The goal is the biaxial strain in the (100) plane at which Ni3IrSi4 (Pm) has a mean nearest-neighbour distance of 2.3178 Å, to within 0.0010 Å. Each run uses PBE in VASP 6.6.1. Runs are possible only at -2, -1, 0, +1 and +2 %.

The first setting tried is 0 %. It yields 2.3239 Å.

So far the result is too high. We know that stretching a crystal usually moves its atoms apart. That points to -1 %, which gives 2.3179 Å. This meets the target, 2.3178 Å, within the tolerance. The search took two runs.